The target here is a density of 7.69 g/cm³ for NbN (NiAs type), accepted within 0.02 g/cm³. Runs at different values of the share of N replaced by C are calculated with SevenNet-0 in SevenNet 0.13.0 until one meets it. Calculations are possible at 0, 12.5, 50, 87.5 and 100 %. Settings in between these values are not covered.

The first run, at 0 %, gives 8.10 g/cm³. The first run used the setting at one end of the available range, and its result was too high. Only settings on one side of it remain, so the next run uses 12.5 %, which gives 8.05 g/cm³. The last step helped without going far enough, so the search goes on to 50 %. There the result is 7.86 g/cm³. A linear estimate from the last two results places the target near 84 %. The next run is therefore at 87.5 %, the closest setting available, and it gives 7.68 g/cm³. With this result inside the tolerance, the workflow stops, having used four runs in total.